Finding the strain along [0001] under uniaxial stress at which In6WO12 (R-3) reaches a target band gap

The aim is to find the strain along [0001] under uniaxial stress at which In6WO12 (R-3) has a band gap of 1.747 eV, to within 0.008 eV. The runs use PBEsol in CP2K. The crystal structures were relaxed beforehand with r2SCAN. Only a fixed set of settings can be run here: 0, +1.2, +2.4 and +3.6 %.

We start at +1.2 % and get 1.807 eV. That is too high. One run alone does not tell which way to go, so the next is at +3.6 %. It gives 1.703 eV. A straight line through the last two runs reaches the target at about +2.6 %. The nearest available setting is +2.4 %, which gives 1.752 eV. This meets the target, and we stop.

Every calculation mentioned above appears below, in running order.

| strain (%) | band gap (eV) |
|---|---|
| 1.2 | 1.807 |
| 3.6 | 1.703 |
| 2.4 | 1.752 |